Using PBE in Quantum ESPRESSO 7.5, I look for the strain along [0001] under uniaxial stress at which the minimum direct gap of Al3Ga2As2P3 (R3m) equals 1.09 eV, within 0.01 eV. You can choose among 0, +0.75, +1.5 and +2.25 %, since these are the settings at which runs can be done.

Starting at 0 %, I obtain 1.19 eV. Too high on the first run, at a setting that cannot be pushed further: so the remaining candidates all lie on one side. The next run uses +1.5 % and gives 1.14 eV. That step was in the right direction, though too small. At +2.25 %, further along, I get 1.09 eV. That is close enough to 1.09 eV, and the search ends.